The target is a minimum direct gap of 4.183 eV for Si5GeN8 (Pm), within 0.010 eV. We calculate with LDA in GPAW to locate the biaxial strain in the (010) plane that gives it. Runs are available at -2.4, -1.6, -0.8 and 0 % and at no other setting.

Our first run uses 0 % and returns 4.235 eV. With the first run at an end setting already too high, the search continues in the one direction left open. It tries -0.8 % and obtains 4.189 eV. The result lies within the tolerance, which ends the search after two runs.